**Matching a target band gap within crystals of space group P3_121**

I search 9 crystals of space group P3_121 for a band gap of 1.895 eV, within 0.200 eV, calculating each candidate in turn with r2SCAN in VASP. The volume per atom of each candidate is known from earlier calculations and is listed below.

| candidate | volume per atom (Å³) |
|---|---|
| FePO4 | 13.79 |
| GeS2 | 23.30 |
| BSbO4 | 11.48 |
| B2Se3 | 22.05 |
| BAsO4 | 10.40 |
| BNO4 | 7.56 |
| ZrO2 | 25.33 |
| B2O3 | 9.11 |
| BPO4 | 9.58 |

The choice follows what earlier results show for crystals of space group P3_121, namely that the band gap tends to fall as the volume per atom rises.

I start with BSbO4, which gives 3.049 eV. Too high, so I move to a larger volume per atom and pick FePO4 (13.79 Å³). The result is 2.117 eV. Above the target. A crystal with a larger volume per atom comes next, B2Se3 with 22.05 Å³, giving 2.012 eV. The result lies within the tolerance, so this crystal is the one sought.